The question is which pressure brings the lattice parameter a of Li4ZnCd3As4 (P-43m) to 6.180 Å, within 0.009 Å. Calculations with MACE-MPA-0 in MACE answer it. The available settings are 0, 2, 4 and 6 GPa. No others can be run.

Starting at 6 GPa yields 6.069 Å.

The value so far is too low. It is known that pressure usually shortens the lattice parameters. This points to 2 GPa. The run there gave 6.182 Å.

This is within the tolerance. The search ends.